Using v2-sregTM in VASP 6.6.1, I searched for the strain along [1-100] under uniaxial stress at which the minimum direct gap of MoS2 (P6_3/mmc) equals 1.70 eV, within a tolerance of 0.01 eV. For the structures themselves, I relied on an earlier relaxation with r2SCAN+D3(BJ). The calculations can only be carried out at -3, -2, -1 and 0 %, so the answer is limited to these settings.

I began at −2 %, which gave 1.74 eV. The result is too high, but a single run cannot indicate the direction. A second run at 0 % gave 1.65 eV. A linear estimate from the last two runs places the target at about −1.1 %. I ran the nearest available setting, −1 %, and obtained 1.70 eV. With this result the target is met within the tolerance, after three runs.